Using VASP 6.6.1 with PBEsol, runs at several values of the share of P replaced by As are made until the lattice parameter c of B2PN (R3m) is within 0.020 Å of 14.662 Å. Runs are available only at the following settings: 0, 25, 50, 75 and 100 %.

The search starts at 75 %, which gives 14.785 Å. Too high so far. To find out which way to move, a second run is done at 50 %, with a result of 14.669 Å. That is within the tolerance of the target, so the search ends after two runs in total.